## Which of the crystals of space group I4mm has the wanted density of states near the Fermi level

The task is to find, among 12 crystals of space group I4mm, a crystal with a density of states near the Fermi level of 0.842 states/eV per atom, give or take 0.020 states/eV per atom. We compute the candidates one by one with TPSS in VASP. The relaxed structures come from PBEsol.

For all candidates, the mean atomic mass is known in advance:

| candidate | mean atomic mass (u) |
|---|---|
| ZrHf2C2N | 81.04 |
| WSiGe | 94.85 |
| CaRu2AsP | 69.62 |
| CaMn2AsP | 51.17 |
| ZrRuPb2O6 | 70.27 |
| TaVSe5 | 89.54 |
| TaSbSe5 | 99.65 |
| CaFe2AsP | 51.53 |
| CaCr2AsP | 49.99 |
| TaVS5 | 56.03 |
| CaCo2AsP | 52.77 |
| Hf2NbC2N | 81.32 |

Earlier results show a trend for crystals of space group I4mm. A higher mean atomic mass usually comes with a lower density of states near the Fermi level. We choose candidates with this in mind. The search begins with TaVS5. The result is 0.557 states/eV per atom. That falls short. A lower mean atomic mass should help, so we take CaCr2AsP with 49.99 u. It yields 0.851 states/eV per atom. This crystal fits, and the search is done after two runs.